### The pressure required for a chosen volume per atom in KTaO3 (cubic perovskite)

In this exercise, the pressure is varied until the volume per atom of KTaO3 (cubic perovskite) equals 12.55 Å³ within 0.02 Å³. The values are calculated with PBEsol using Quantum ESPRESSO 7.5. Only the settings 0, 2, 4 and 6 GPa may be used for runs. Intermediate values are not accessible.

The first run, at 0 GPa, gives 12.67 Å³.

Because pressure lowers the volume per atom, a result that is too high tells us on which side of the current setting to look. The next run uses 4 GPa and yields 12.44 Å³.

Drawing a straight line through the two most recent points, we expect the target at roughly 2.1 GPa. The closest setting we can use is 2 GPa. It gives 12.55 Å³.

The result therefore meets the target within the tolerance. In total, three runs were needed.

We now collect the runs described above in a single table, keeping the order in which they were made.

```json
[
  {"pressure (GPa)": 0, "volume per atom (Å³)": 12.67},
  {"pressure (GPa)": 4, "volume per atom (Å³)": 12.44},
  {"pressure (GPa)": 2, "volume per atom (Å³)": 12.55}
]
```